Among 11 crystals of space group R3m that contain oxygen, one with a band gap of 0.533 eV within 0.100 eV is sought. Candidates are calculated one after the other with LDA using GPAW. Prior to these calculations, the crystal structures were relaxed with r2SCAN. Each candidate is listed below together with its mean atomic mass, which is already known.

| candidate | mean atomic mass (u) |
|---|---|
| ScGaO3 | 32.54 |
| KAsCO | 35.51 |
| SrHfO2 | 74.53 |
| RuBiO3 | 71.61 |
| TiBiO3 | 60.97 |
| ScInO3 | 41.55 |
| MgAlInO4 | 32.87 |
| SrZrO2 | 52.71 |
| Sn4SeSO6 | 56.82 |
| Al2O3 | 20.39 |
| Ga2O3 | 37.49 |

The choice of candidates draws on earlier results for crystals of space group R3m that contain oxygen, which indicate that a higher mean atomic mass mostly goes together with a smaller band gap.

1. The first candidate is KAsCO, with a band gap of 2.505 eV.
2. Since the result exceeds the target, the next candidate is chosen with a higher mean atomic mass. This is TiBiO3, with a mean atomic mass of 60.97 u, and its calculation yields 0.000 eV.
3. A straight line through the last two results places the target at a mean atomic mass of about 55.55 u. Of the remaining candidates, Sn4SeSO6 comes nearest, with 56.82 u, and it gives 1.540 eV.

The search ends here without success. On the basis of the results so far and the rule that directed the search, the wanted crystal would have a mean atomic mass between 56.82 u and 60.97 u. Among the candidates not yet tried, none lies in this interval. The closest value reached was TiBiO3's, 0.000 eV.